The pressure is sought at which Al2B2AsN3 (Pmm2) has an effective hole mass of 1.535 mₑ, within 0.060 mₑ, using calculations with mBJ in VASP 6.6.1. The calculations start from structures relaxed earlier with rVV10. Runs could be performed at 0, 2, 6 and 8 GPa and at no other settings.

The initial run at 0 GPa yields 1.759 mₑ.

The first run, at the extreme end of the available settings, gives a value above the target, so only the settings on one side remain. The next is 6 GPa, which gives 0.691 mₑ.

Drawn through the last two runs, a straight line meets the target at about 1.3 GPa. The next run is at 2 GPa, the nearest setting, and gives 1.543 mₑ.

This falls within the tolerance, which concludes the search.